## WMoS4 (R3m): adjusting strain along [1-100] under uniaxial stress to reach a set minimum direct gap

At what strain along [1-100] under uniaxial stress does WMoS4 (R3m) have a minimum direct gap of 1.63 eV, within 0.01 eV? PBE+D3(BJ) runs in VASP are used to find out. At -1.5, 0, +1.5 and +3 % a run is possible, and at no other setting.

Starting at 0 % yields 1.56 eV. Too low so far. With a single point the direction is unknown, so +1.5 % is tried next, giving 1.49 eV. By a linear estimate, the target lies near −1.5 %. The next run uses the nearest setting, −1.5 %, and returns 1.63 eV. Here the search ends, since the result is within the tolerance.